Using SIESTA with LDA, a series of runs is made to locate the pressure at which the mean nearest-neighbour distance of Al2AsP (R3m) matches 2.3484 Å to within 0.0030 Å. Runs may be carried out at 0, 2, 4 and 8 GPa, and at no other settings.

Run one is made at 2 GPa and gives 2.3659 Å. It is known that pressure usually brings the atoms closer together. With the present value too high, the search therefore moves to 8 GPa, which returns 2.3195 Å.

The last two points, joined by a straight line, meet the target at around 4.3 GPa. Taking the nearest available setting, 4 GPa, the result is 2.3491 Å. The target is reached to within tolerance, and the search ends.